Which of 10 crystals that contain nitrogen has a Debye temperature of 933.0 K, within 20.0 K? To find out, we calculate the Debye temperature with PET-OMat-S+D3(BJ) in UPET, one candidate at a time. Here is the known mean atomic mass for each candidate:

```
candidate          mean atomic mass (u)
AlGa4In2N7 (Imm2)                 45.25
ScAl5N6 (C2/m)                    21.99
Si5GeN8 (I-4)                     23.22
Si5GeN8 (Pm)                      23.22
ScAlGaN3 (Imm2)                   30.61
YSc2N3 (P-3m1)                    36.81
Sc2AlInN4 (R-3m)                  35.97
AlIn3N4 (P-43m)                   53.43
Zr2TiZn3N6 (P31m)                 42.54
Hf3Si3N8 (P-6)                    52.27
```

Previous results give us a rule of thumb for crystals that contain nitrogen. When their mean atomic mass is higher, their Debye temperature is mostly lower, and this guides the choice.

We start with AlGa4In2N7, which comes out at 541.9 K.

The value lies below the target. A crystal with a lower mean atomic mass should help, so Si5GeN8 (I-4) (23.22 u) is next, giving 944.0 K.

That settles it: this crystal is the one we were after.